Calculations with PBEsol in SIESTA are used to identify which of 11 crystals that contain cobalt has a density of states near the Fermi level of 0.5 states/eV per atom, within 0.1 states/eV per atom. The candidates are treated one at a time. The calculations were performed on structures relaxed beforehand with PBE. Prior to the search, the mean atomic mass of each candidate is known. These values are given below.

```
candidate,structure,mean atomic mass (u)
Co2Cu3,R-3m,61.70
Al4Co,R-3m,33.37
Fe2CoNi,P2/m,57.33
FeCo2Pd,P4mm,70.03
K2CoAgF6,Fm-3m,35.90
Co2PdSi6,P-3m1,43.64
Co2PdPt,Pmmm,104.84
Co2Au3,R-3m,141.76
CoRu,P-3m1,80.00
Co2Ag3,R-3m,88.30
Co2NiCu,Pmm2,60.03
```

The choice is guided by earlier results for crystals that contain cobalt, in which those with a higher mean atomic mass mostly also have a higher density of states near the Fermi level. The first crystal calculated is Co2Cu3, with the result 0.9 states/eV per atom. Since the value is too high, a candidate with a lower mean atomic mass follows, namely Al4Co with 33.37 u. The calculation gives 0.5 states/eV per atom. Having reached the target after two runs, the search ends with this crystal.